# Finding the biaxial strain in the (0001) plane that gives GaIn3Se2S2 (P3m1) the band gap we want

Suppose we want the band gap of GaIn3Se2S2 (P3m1) to be 1.19 eV, give or take 0.04 eV. What biaxial strain in the (0001) plane is needed? Calculations with PBE+D3(BJ), using GPAW, will tell us. Only the following settings are available for the runs: -3.6, -2.4, -1.2 and 0 %.

Our first calculation is at 0 %. The result is 0.67 eV.

As the first run was made at an end of the range and fell short, there is just one direction left to explore. Trying −1.2 % gives 0.89 eV.

Fitting a straight line to the last two runs puts the target at about −2.8 %. Running at the nearest available setting, −2.4 %, we obtain 1.11 eV.

We moved in the right direction, but not by enough. The next run is further on, at −3.6 %, and gives 1.31 eV.

The search stops here without a setting that works. For −3.6 % and −2.4 %, which sit side by side among the available settings, the results lie either side of 1.19 eV but both fall outside the tolerance. The better of the two is −2.4 %, at 1.11 eV. A straight line between them crosses the target at about −2.9 %.

The table below lists every run described above, in the order in which they were carried out.

| strain (%) | band gap (eV) |
|---|---|
| 0 | 0.67 |
| −1.2 | 0.89 |
| −2.4 | 1.11 |
| −3.6 | 1.31 |